This search concerns Co2SbAsS2 (P2_1) and its minimum direct gap. The target is 0.75 eV, with a tolerance of 0.01 eV. The setting to vary is the biaxial strain in the (001) plane, and the runs use PBE in CP2K. The available settings are limited to -1.6, -0.8, 0, +0.8 and +1.6 %.

We begin with a run at 0 %. This gives 0.71 eV. This is too low. With one run, the right direction is unknown. The second run uses -1.6 %. Its result is 0.81 eV. A straight line through the last two runs reaches the target at about -0.64 %. The nearest available setting is -0.8 %. It gives 0.75 eV. This is within the tolerance of the target. The search stops here.